Biaxial strain in the (0001) plane required for a target in-plane stress in BaTiO3 (R3m)

The question was at which biaxial strain in the (0001) plane the in-plane stress of BaTiO3 (R3m) reached −2.181 GPa, within 0.400 GPa. It was answered with PBE calculations in Quantum ESPRESSO. Runs were available for -1.6, -0.8, +0.8 and +1.6 %, and only for these.

The run at −1.6 % came first and yielded −4.931 GPa. The value so far was too low. Because more stretching needs more tensile stress, the next run used +0.8 %, which gave 2.095 GPa.

The straight line through the last two points crossed the target at about −0.66 %. At −0.8 %, the nearest setting, the result was −2.357 GPa. The search ended here, since the result was within the tolerance.

The runs described above are listed below in the order in which they were carried out.

| strain (%) | in-plane stress (GPa) |
|---|---|
| −1.6 | −4.931 |
| 0.8 | 2.095 |
| −0.8 | −2.357 |